This section finds the pressure at which the change in volume per atom of SnTe (rock salt) comes to -4.044 %, within 0.100 %, using calculations with PW91 in Quantum ESPRESSO. Calculations are available only at 0.5, 1, 1.5 and 2 GPa.

The search begins at 0.5 GPa, which gives -1.206 %. The search began at the end of the range of settings, where the result came out too high. This leaves settings on one side only. With 1 GPa the calculation gives -2.287 %. The last two runs, joined by a straight line, point to about 1.81 GPa. The nearest setting on offer is 2 GPa. It gives -4.086 %. Since the value is now within the tolerance, no further runs are needed. The search took three runs in all.